**Candidates with a given Fermi velocity from crystals that contain selenium**

This section looks for a crystal among 10 crystals that contain selenium whose Fermi velocity is 4.502 ×10⁵ m/s, within 0.070 ×10⁵ m/s. Candidates are calculated one after another with MS2 in GPAW. Before these calculations, the crystal structures had been relaxed with PBE+D3(BJ). Already available for all candidates is the mean atomic mass, given in this table.

| candidate | structure | mean atomic mass (u) |
|---|---|---|
| TaSe2 | CdI2 type | 112.96 |
| IrSe2 | CdI2 type | 116.72 |
| NbSe2 | R3m | 83.62 |
| GeSe2 | CdI2 type | 76.86 |
| TiSe2 | CdI2 type | 68.60 |
| HfTeSe | P3m1 | 128.35 |
| ZrTeSe | P3m1 | 99.27 |
| TiSeS | P3m1 | 52.97 |
| NbSeS | R3m | 67.98 |
| PtSe2 | CdI2 type | 117.67 |

The choice of candidates follows a pattern seen in earlier results for crystals that contain selenium: a higher mean atomic mass mostly comes with a higher Fermi velocity.

Starting with TiSeS, the calculation gives 3.549 ×10⁵ m/s. Too low. The search turns to GeSe2, whose mean atomic mass of 76.86 u is higher, and finds 2.994 ×10⁵ m/s. Contrary to the rule of thumb, GeSe2 took the value further from the target. Clearly mean atomic mass does not decide everything, and the search continues. Since the value is below the target, a candidate with a higher mean atomic mass is chosen: IrSe2, at 116.72 u. Its result is 4.472 ×10⁵ m/s. This crystal is the one that was looked for, found after three runs.